**Screening crystals of four elements by minimum direct gap**

We look for a minimum direct gap of 0.773 eV, to within 0.100 eV, among 13 crystals of four elements, calculating the candidates one by one with GLLB-SC in GPAW 26.7.0. Before these calculations, the structures were relaxed with a different method, r2SCAN. Each candidate comes with a known mean atomic mass, as listed below.

```json
[
  {"candidate": "Sr2MgWO6", "structure": "Fm-3m", "mean atomic mass (u)": 47.9},
  {"candidate": "Mg8TeSe3S4", "structure": "P3m1", "mean atomic mass (u)": 42.9},
  {"candidate": "YAgTeS", "structure": "Pmm2", "mean atomic mass (u)": 89.1},
  {"candidate": "Ca2ZrSnS6", "structure": "P2_1/c", "mean atomic mass (u)": 48.2},
  {"candidate": "Ta2SbAsO8", "structure": "P1", "mean atomic mass (u)": 57.2},
  {"candidate": "BaTiSO2", "structure": "P4/mmm", "mean atomic mass (u)": 49.9},
  {"candidate": "ZnCd3Te2Se2", "structure": "P3m1", "mean atomic mass (u)": 102.0},
  {"candidate": "Cd2HgC3N6", "structure": "C2/m", "mean atomic mass (u)": 45.5},
  {"candidate": "ZrTiSn2O6", "structure": "Pmm2", "mean atomic mass (u)": 47.3},
  {"candidate": "HfTiPb2O6", "structure": "P4/mmm", "mean atomic mass (u)": 73.7},
  {"candidate": "Mg2SiSnN4", "structure": "C2", "mean atomic mass (u)": 31.4},
  {"candidate": "Na2ZnSiO4", "structure": "Pc", "mean atomic mass (u)": 25.4},
  {"candidate": "WMo2TeO12", "structure": "P4", "mean atomic mass (u)": 43.5}
]
```

Previous results for crystals of four elements point to a simple trend, in which those with a higher mean atomic mass mostly have a smaller minimum direct gap. The choice of candidates follows this trend. For the first candidate, YAgTeS, the calculation gives 1.413 eV. That is too high, so next comes a crystal with a higher mean atomic mass: ZnCd3Te2Se2, whose mean atomic mass is 102.0 u. It gives 0.819 eV. With this result inside the tolerance, the search has found its crystal after two runs.